The question addressed is at which biaxial strain in the (001) plane the in-plane stress of Be2Cd3Se4S (I-4m2) comes to 0.980 GPa, within 0.200 GPa. It is answered with HSE06 calculations in VASP 6.6.1. Calculations can be carried out at -3, -1.5, +1.5 and +3 % and at no other settings.

The search is started at -1.5 %, where -1.163 GPa is obtained. Because more stretching needs more tensile stress, and the value so far is too low, the search was moved to +3 %. A value of 2.032 GPa was found. By linear estimate, the target should be reached at about +1.5 %. The next run is therefore made at +1.5 %, which gives 1.060 GPa. The target of 0.980 GPa is thereby met within the tolerance. No further runs are needed.